The density of Ga3InSe3S (P3m1) as a function of pressure

This section follows a search for the pressure at which the density of Ga3InSe3S (P3m1) equals 5.384 g/cm³ within 0.030 g/cm³, using LDA in CP2K. Runs exist for 0, 1.5, 3, 4.5 and 6 GPa and for no other settings, so the question has to be answered on this grid.

Our first run is at 6 GPa. It gives 5.804 g/cm³. As pressure raises the density, and the present value is too high, the search moves towards 3 GPa. With this setting we obtain 5.534 g/cm³. Drawing a straight line through the last two results, we expect the target near 1.3 GPa. We run the closest available setting, 1.5 GPa, and obtain 5.364 g/cm³. This agrees with the target within the tolerance, which concludes the search.